Our target is a degree of spin polarisation near the Fermi level of 98.7 %, with a tolerance of 4.0 %. The candidates are 10 crystals that contain cobalt. We compute their degrees of spin polarisation near the Fermi level one by one with PBEsol in SIESTA. Before these calculations, all structures had been relaxed with r2SCAN. The following table lists the mean atomic mass of each candidate, which is known beforehand.

```
candidate   structure  mean atomic mass (u)
Fe3Co3Pt2       P-4m2                  91.8
Rb2ZnCoCl6      P-3m1                  50.8
Ba2CoMoO6       Fm-3m                  52.6
TiTaCoRu         P4mm                  97.2
Al3CoNiPt        Amm2                  65.6
Co5RhMo2         Amm2                  73.7
MnCo2Sn       Heusler                  72.9
Fe2CoPt5       I4/mmm                 143.3
CdCo4O5         I-4m2                  42.8
La2CoCuO6         R-3                  49.6
```

Earlier results give us a guide for crystals that contain cobalt. In them, the mean atomic mass and the degree of spin polarisation near the Fermi level mostly move in opposite directions. So a higher mean atomic mass points to a lower degree of spin polarisation near the Fermi level. A first calculation for MnCo2Sn yields a degree of spin polarisation near the Fermi level of 72.7 %. Too low. Next comes Ba2CoMoO6, with a lower mean atomic mass of 52.6 u. It yields 99.9 %. This lies within the tolerance. The search therefore stops at this crystal.